This search goes through 12 crystals of space group P1, one at a time, until one shows an effective electron mass of 0.319 mₑ within 0.030 mₑ. Method: PBEsol in Quantum ESPRESSO.

The candidates, with minimum direct gap as known from earlier calculations:

```
candidate,minimum direct gap (eV)
Mg3ZnSi4As8,1.1
K2Li8NbSbO10,3.6
Mg4SiGeSn2N8,1.8
Mg4Si2GeSnN8,2.9
Mg3ZnSi4N8,4.2
Mg3ZnSi4P8,1.5
ZrHf3O8,4.0
GaIn5As2P4,0.4
BPO4,5.6
SiGe2CN4O2,3.9
ZrHf2Si3O12,4.7
Mg4Si2GeSnO12,3.0
```

Earlier results for crystals of space group P1 show that those with a larger minimum direct gap mostly have a larger effective electron mass. This guides the choice.

First candidate: Mg3ZnSi4As8, with an effective electron mass of 0.147 mₑ. That is below the target, so the next candidate should have a larger minimum direct gap: Mg4SiGeSn2N8, whose minimum direct gap is 1.8 eV. It gives 0.214 mₑ. The last two results give a linear estimate of about 2.9 eV for the minimum direct gap. Among the remaining crystals Mg4Si2GeSnN8 is closest, at 2.9 eV. It gives 0.298 mₑ. The search ends here, with this crystal as the answer.